The question is this. At which biaxial strain in the (0001) plane does the density of SnS2 (CdI2 type) reach 4.628 g/cm³, within 0.007 g/cm³? We answer it with calculations using PBE+D3(BJ) in VASP 6.6.1. The choice is restricted. Runs are possible at -2.4, -1.6, -0.8 and 0 %, and not at values in between.

The first run, at 0 %, gives 4.494 g/cm³. Here the result is too low. Since stretching a crystal usually lowers its density, we can tell where to look rather than guess. The next run uses -1.6 %, and it yields 4.581 g/cm³.

Drawing a straight line through the last two results, we expect the target near -2.46 %. We run at -2.4 %, the closest setting available, and obtain 4.627 g/cm³. The result lies within the tolerance, so no further runs are needed.